### How the thickness of a film with (001) faces was adjusted to set the mean nearest-neighbour distance of BaMoS4 (I4_1/a)

For BaMoS4 (I4_1/a), we looked for the thickness of a film with (001) faces at which the mean nearest-neighbour distance was 2.3507 Å, give or take 0.0007 Å. We ran PET-OMat-S in UPET 0.3.1 at one setting after another. We could only run calculations at 4.1, 8.1, 12.2 and 16.2 Å, so we limited the search to these settings.

We started at 16.2 Å and got 2.3652 Å. We had started at one end of the range, and the result there was already too high. Because no setting lay further out on that side, the search could only continue in the other direction. The next run used 8.1 Å and returned 2.3577 Å. The value moved toward the target but did not reach it. We went further to 4.1 Å, which gave 2.3512 Å. This was within the tolerance, so the search stopped here.